## Determination of the thickness of a film with (001) faces required for a target density of states near the Fermi level in PtRu2 (Immm)

The density of states near the Fermi level of PtRu2 (Immm) was calculated with the unnamed plane-wave code at the PBE level for several values of the thickness of a film with (001) faces, until a value of 1.46 states/eV per atom was reached within 0.02 states/eV per atom. The search is limited to the values 4.1, 8.3, 12.4 and 16.5 Å, at which calculations can be performed.

A first run at 8.3 Å gave 1.72 states/eV per atom. As the result exceeded the target and one run does not indicate the direction, a second calculation was performed at 16.5 Å, yielding 1.34 states/eV per atom. The target lies between the results at 8.3 Å and 16.5 Å, so 12.4 Å was chosen next. It gave 1.46 states/eV per atom. This is within the tolerance, and the search was therefore ended.

The table below gives all of the preceding runs, arranged in the order of their execution.

| thickness (Å) | DOS within 0.2 eV of the Fermi level (states/eV per atom) |
|---|---|
| 8.3 | 1.72 |
| 16.5 | 1.34 |
| 12.4 | 1.46 |